Which of 11 films that contain gallium has an ionisation energy of 5.640 eV within 0.080 eV? To answer this, the ionisation energy was calculated candidate by candidate using LDA in SIESTA 5.4.2. All crystal structures were relaxed beforehand with PBEsol. Values of the band gap from earlier calculations are collected below for all candidates.

```
candidate        crystal structure    film  band gap (eV)
GaAlAs2(11-20)                 R3m   6.0 Å            0.2
GaAlP2(11-20)                 P3m1   7.7 Å            1.7
AlGaO3(11-20)                  R3c   9.8 Å            2.2
MgGaInO4(11-20)                R3m   8.4 Å            1.8
AlGa2N3(11-20)                P3m1   9.5 Å            2.0
GaN(10-10)                wurtzite   8.3 Å            1.7
AlGaInAs3(100)                Imm2   8.2 Å            1.0
Ga2In3AsP4(010)               Imm2   8.1 Å            0.9
AlGaInN3(010)                   Cm  14.7 Å            1.4
Al2Ga2GeO8(001)               C2/m   7.6 Å            1.2
Ga2AsP(11-20)                  R3m   5.9 Å            0.2
```

Within films that contain gallium, earlier results link a larger band gap to a higher ionisation energy in most cases. The candidates were chosen on this basis. Starting with Ga2AsP(11-20), the ionisation energy comes out as 5.271 eV. To raise the result, a candidate with a larger band gap was selected: AlGaInAs3(100), with 1.0 eV. It gives 5.103 eV. AlGaInAs3(100) moved the result away from the target. The band gap thus does not fully govern the outcome, and the search was continued. To raise the result, a candidate with a larger band gap was selected: AlGaInN3(010), with 1.4 eV. It gives 5.510 eV. Too low. Moving to a larger band gap, the next candidate is GaAlP2(11-20) (1.7 eV), which yields 5.693 eV. This crystal meets the criterion, and the search stops here.